Our goal was a density of 11.096 g/cm³, within 0.010 g/cm³, for Ta2Nb3N5 (C2/m). The question was which pressure gave this, and we found out by calculation with r2SCAN in VASP 6.6.1. We restricted ourselves to 0, 2, 4 and 8 GPa, because no calculations could be carried out at any other setting.

As a starting point we chose 0 GPa. The result was 10.964 g/cm³.
At this point the value was too low. We knew that pressure raises the density, so we chose 4 GPa as the next setting, on the side that this pointed to. It gave 11.098 g/cm³.
This met the target of 11.096 g/cm³ within the tolerance, so we stopped.
For reference, interpolation between the runs suggested that exactly 11.096 g/cm³ lay at about 3.94 GPa.